### Search among crystals of space group P1 for a specified band gap

The question addressed here is which of 13 crystals of space group P1 reaches a band gap of 1.9 eV, with a tolerance of 0.1 eV. It is answered by calculating the band gap with PBEsol in the unnamed code, candidate by candidate. The following table lists the mean nearest-neighbour distance of the candidates, taken from previous calculations.

| candidate | mean nearest-neighbour distance (Å) |
|---|---|
| Ge2SeS3 | 2.2538 |
| AlGa4InAs3P3 | 2.4013 |
| AlGa3In2N6 | 1.9596 |
| Si3SnO8 | 1.6495 |
| Zr3HfS8 | 2.5116 |
| K4Se3S3 | 2.5861 |
| Ti3GeN4O2 | 1.8165 |
| Si3GeSnC | 2.0416 |
| ZnHg2SeS2 | 2.4143 |
| Cd2Cu4Si2Te7Se | 2.5125 |
| Al2Ga4As3P3 | 2.3832 |
| AlInCu2SeS3 | 2.3110 |
| In4Se5S | 2.5533 |

The search is guided by earlier results for crystals of space group P1: in these, a larger mean nearest-neighbour distance is mostly accompanied by a smaller band gap.

1. The search begins with Si3SnO8, for which the calculated band gap is 3.7 eV.
2. Too high, so Ge2SeS3 is tried next, with a larger mean nearest-neighbour distance of 2.2538 Å. Its result is 1.9 eV.

This crystal therefore meets the target of 1.9 eV within the tolerance and is the one sought.